Calculations with rigid-ion Morse, performed with LAMMPS, are used to establish at which biaxial strain in the (0001) plane the mean nearest-neighbour distance of SiGe3O8 (R-3) comes to 1.8657 Å within 0.0020 Å. The settings open to calculation are restricted to -1.2, 0, +1.2 and +2.4 %.

At +1.2 %, the first run yields 1.9040 Å. The value obtained so far is too high. Since stretching a crystal usually moves its atoms apart, the next run is made at 0 %, which gives 1.8841 Å. A straight line through the last two runs reaches the target at about -1.1 %. The nearest available setting is -1.2 %, which gives 1.8645 Å. The tolerance is thereby met, and no further runs are needed.